Finding the biaxial strain in the (100) plane that gives Zn2BrN (Pnma) the wanted minimum direct gap

The question here is at which biaxial strain in the (100) plane the minimum direct gap of Zn2BrN (Pnma) reaches 1.85 eV, within 0.02 eV. I answer it with calculations using PBE in VASP 6.6.1. The calculations can be set up at -2.4, -1.2, 0, +1.2 and +2.4 %, and at no other settings.

First run: at −2.4 %, the value is 2.07 eV. The starting point was the extreme setting, and the value it produced was too high. Because no setting lies further out, the remaining candidates are all on one side. Running −1.2 % gives 2.05 eV.

Still short of the target in the same direction. The run at +1.2 % gives 1.85 eV. That is close enough to the target of 1.85 eV, and the search stops after three runs.